## Selecting one of the crystals of space group R3m by its band gap

One at a time, candidates from 13 crystals of space group R3m are calculated with HSE06 in VASP, until one shows a band gap of 1.77 eV within 0.05 eV. The geometries come from an earlier relaxation with LDA. Below, each candidate is listed with its mean atomic mass, which is known beforehand.

| candidate | mean atomic mass (u) |
|---|---|
| ZnCdTe2 | 108 |
| GaInSbAs | 95 |
| ZnCdSe2 | 84 |
| Al2BiSb | 96 |
| Al3Ga2Sb5 | 83 |
| Al2Ga3As2P3 | 51 |
| ZnCd3TeSe3 | 96 |
| K2TaNbO6 | 45 |
| HgZnTe2 | 130 |
| Cd3HgTe3S | 119 |
| AlGa4As5 | 68 |
| Cd2Sn2Se3S | 91 |
| InAgAsI | 106 |

In earlier results for crystals of space group R3m, mean atomic mass and band gap have mostly moved in opposite directions, a higher mean atomic mass going with a smaller band gap. This helps decide which candidate to try. The calculation for Cd3HgTe3S, the first candidate, gives 1.20 eV. To bring the value up, a crystal with a lower mean atomic mass is chosen: InAgAsI, at 106 u. It gives 1.06 eV. With InAgAsI, the value moved the wrong way despite the rule of thumb, showing that the mean atomic mass alone does not decide the outcome. The search continues from here. Since the value is too low, the search turns to a lower mean atomic mass, choosing Al3Ga2Sb5 (83 u). It gives 1.41 eV. On a straight line through the two latest results, the target corresponds to a mean atomic mass near 59 u. Next is Al2Ga3As2P3, the closest of those left at 51 u. It gives 1.92 eV. By a linear estimate from the last two results, the target lies near a mean atomic mass of 60 u. The closest remaining candidate is AlGa4As5 (68 u), which gives 1.76 eV. With this result the target is met, and the search among the crystals is complete.